At what pressure does the minimum direct gap of TiWO5 (I4mm) reach 0.82 eV, within 0.01 eV? Calculations with PBE in VASP were used to find out. Calculations are available only at the following settings: 0, 3, 6, 9 and 12 GPa.

At 0 GPa, the starting point, the result is 0.72 eV. The first run sat at one end of the available settings and its value came out too low. That leaves only the settings on one side, so the next run uses 6 GPa, which gives 0.82 eV. That meets the target within the tolerance, which ends the search after two runs.